This page records a search among 17 crystals of three elements for a formation energy of -0.8473 eV/atom, with a tolerance of 0.1000 eV/atom. Each candidate is calculated in turn with SevenNet-l3i5+D3(BJ) in SevenNet 0.13.0.

The table below lists the volume per atom for each candidate, taken from earlier calculations.

| candidate | volume per atom (Å³) |
|---|---|
| Zr2Hf3S10 (C2/m) | 21.8 |
| Rb2PtGe2 (P-3m1) | 40.3 |
| NaNbO3 (R3c) | 12.2 |
| Zr3HfO8 (P-4m2) | 11.4 |
| HfSi3O8 (C2) | 17.3 |
| CuScO2 (P6_3/mmc) | 12.7 |
| Mg2In2O5 (C2/m) | 12.0 |
| Li3AgCl4 (R-3m) | 17.3 |
| Sr4As2O (I4/mmm) | 27.0 |
| AlInO3 (R3m) | 11.1 |
| ZnCd3Te4 (Cm) | 33.1 |
| ZnPb2I6 (P3m1) | 37.5 |
| LiBiO2 (R-3m) | 13.2 |
| Ga2InN3 (Cmc2_1) | 12.8 |
| HfSiC2 (P3m1) | 13.3 |
| LiHO (P4/nmm) | 8.4 |
| Zr2Se3S (Cm) | 24.1 |

Among crystals of three elements, a larger volume per atom has mostly gone with a higher formation energy in earlier results. We use this to choose the next candidate. Starting with Zr3HfO8, the result is -3.4263 eV/atom. The result is too low. Choosing a larger volume per atom, we take ZnPb2I6, whose volume per atom is 37.5 Å³, and get -0.8418 eV/atom. This is the crystal we were looking for, so the search ends here.